We have 13 crystals of four elements and want the one whose effective electron mass is 0.7 mₑ, within 0.1 mₑ. Each candidate gets its own PBE+D3(BJ) calculation in VASP, one after another. All crystal structures had been relaxed with PBE before these calculations were run.

From earlier calculations we already know the minimum direct gap of each candidate, which is listed here:

\begin{tabular}{lrr}
\hline
candidate & structure & minimum direct gap (eV) \\
\hline
Cs2GaAgCl6 & P-3m1 & 2.344 \\
CsRbGe2Br6 & P4/mmm & 0.730 \\
Al5Sb2As2P & Cm & 1.159 \\
CsRbSn2Br6 & P4/mmm & 0.652 \\
Al2Ga2InAs5 & Cm & 0.483 \\
MgZnIn4O8 & F-43m & 1.520 \\
LaLuAl2O6 & I-42m & 3.867 \\
Zn3TeSeS & Cm & 0.971 \\
NaBiSeS & Pmn2\_1 & 0.976 \\
CsRbPb2Br6 & P4/mmm & 1.776 \\
RbLuSO & R3m & 2.148 \\
Na4GeCS6 & Cm & 1.395 \\
K4GeCS6 & P-62m & 1.946 \\
\hline
\end{tabular}

Among earlier results for crystals of four elements, those with a larger minimum direct gap mostly have a larger effective electron mass, so that is what guides the choice here.

The first calculation is for CsRbPb2Br6, and the result is 0.2 mₑ. The value is too low. The next choice is therefore RbLuSO, which has a larger minimum direct gap of 2.148 eV, and its result is 0.4 mₑ. Following a straight line through the last two results lands at a minimum direct gap near 2.706 eV. Cs2GaAgCl6, at 2.344 eV, is the nearest remaining match, and it gives 0.7 mₑ. So the search stops here, since this crystal is the one we were after, found after three runs.